### Biaxial strain in the (001) plane required for a given mean nearest-neighbour distance of La2WO6 (I-42m)

Calculations with PBE in SIESTA were used to establish at which biaxial strain in the (001) plane the mean nearest-neighbour distance of La2WO6 (I-42m) comes to 2.074 Å, with a tolerance of 0.001 Å. Calculations are available only at -2, -1, 0, +1 and +2 %.

The first run, at 0 %, gave 2.082 Å.

Because stretching a crystal usually moves its atoms apart, a result that is too high indicates on which side the next setting lies. -2 % was therefore run, giving 2.074 Å.

The required value of 2.074 Å is reproduced within the tolerance. No further settings were tried.